The target is a volume per atom of 11.431 Å³ for Fe7Ni (C2/m), with a tolerance of 0.008 Å³. The setting varied is the strain along [100] under uniaxial stress. Each run uses PET-OMat-S in UPET 0.3.1. Calculations are available only at -0.8, 0, +0.8 and +1.6 %.

The starting point is +1.6 %. There the value is 11.591 Å³. A result that is too high calls for a change of setting. The change is chosen because stretching a crystal usually gives it more volume. +0.8 % is taken next. It yields 11.539 Å³. A straight line through the last two runs reaches the target at about -0.86 %. The nearest available setting is -0.8 %. It gives 11.430 Å³. This is within the tolerance. The search ends here.